At which biaxial strain in the (100) plane does the volume per atom of Y2Al2SiGe (C2/m) come to 19.59 Å³? The tolerance is 0.07 Å³. Runs are done with PBE in the unnamed plane-wave code. The choice is limited to -1.5, 0, +1.5 and +3 %. Runs at other settings are not possible.

Starting point: 0 %. Result: 20.11 Å³. The value so far is too high. It is known that stretching a crystal usually gives it more volume. So the next setting is −1.5 %. It gives 19.63 Å³. This is within the tolerance. The search ends here.